**Choice of the strain along [0001] under uniaxial stress for a wanted transverse strain in AlInO3 (P6_3/mmc)**

For AlInO3 (P6_3/mmc), a transverse strain of −0.308 % is wanted, within 0.030 %. The strain along [0001] under uniaxial stress that gives it is found from PBEsol calculations in the unnamed plane-wave code. Runs are possible only at -1, -0.5, +0.5 and +1 %.

First, −1 % is tried. It gives 0.315 %.

−0.5 % is chosen next. The reason is that the current value is too high and a crystal that is stretched in one direction usually shrinks across it. The run at −0.5 % gives 0.156 %.

A straight line through the last two results points to about +0.96 %. The closest available setting, +1 %, gives −0.297 %.

The result is close enough to −0.308 %, and the search is complete.

For reference, the runs are tabulated below in the sequence in which they were performed.

| strain (%) | transverse strain (%) |
|---|---|
| −1 | 0.315 |
| −0.5 | 0.156 |
| 1 | −0.297 |